At which pressure does the mean nearest-neighbour distance of Al3Pt2 (P-3m1) reach 2.498 Å, within 0.003 Å? MACE-MPA-0 calculations in MACE answer this. The answer is limited to the computed settings, which are 0, 5, 10 and 15 GPa.

A first calculation at 0 GPa yields 2.520 Å.

The value so far is too high. Since pressure usually brings the atoms closer together, the next run uses 5 GPa, which gives 2.498 Å. This value is close enough to 2.498 Å, so no further runs are needed. Total: two runs.